At which biaxial strain in the (001) plane does Sb2S3 (Pnma) reach a mean nearest-neighbour distance of 2.509 Å, to within 0.001 Å? This is settled by r2SCAN+D4 calculations run in the unnamed plane-wave code. We can run at 0, +1.5, +3 and +4.5 %, with nothing in between.

Run 1, at 0 %, comes out at 2.501 Å. Because stretching a crystal usually moves its atoms apart, a value that is too low means stepping toward +3 %. Result: 2.509 Å. That is within tolerance, so the search stops here.